### Search among crystals of space group R-3 that contain oxygen for a given net spin moment per atom

A crystal with a net spin moment per atom of 0.400 μB (tolerance 0.009 μB) is sought among 8 crystals of space group R-3 that contain oxygen. Each candidate is calculated in turn, using PBE in FLEUR MaX-R8.1. The calculations used structures previously relaxed with PBEsol.

For reference, the density of states near the Fermi level of each candidate, known from previous calculations, is tabulated here.

```
candidate  DOS within 0.2 eV of the Fermi level (states/eV per atom)
TiFeO3                                                           0.4
TiCrO3                                                           0.3
CaY2CrO6                                                         0.6
VAlO3                                                            0.5
CaLa2CrO6                                                        0.6
CoNiO3                                                           0.4
CuSnO3                                                           1.1
CaLu2CrO6                                                        0.5
```

For crystals of space group R-3 that contain oxygen, a higher density of states near the Fermi level has mostly been found together with a smaller net spin moment per atom in earlier results. The next candidate was selected on this basis.

First run, CaLa2CrO6: net spin moment per atom 0.200 μB. This is too low, so a crystal with a lower density of states near the Fermi level is taken next: TiFeO3, with 0.4 states/eV per atom. It gives 0.800 μB. Since the result is too high, VAlO3 follows, its density of states near the Fermi level being higher at 0.5 states/eV per atom. It gives 0.400 μB. With this result the search ends, since this crystal is the one being looked for.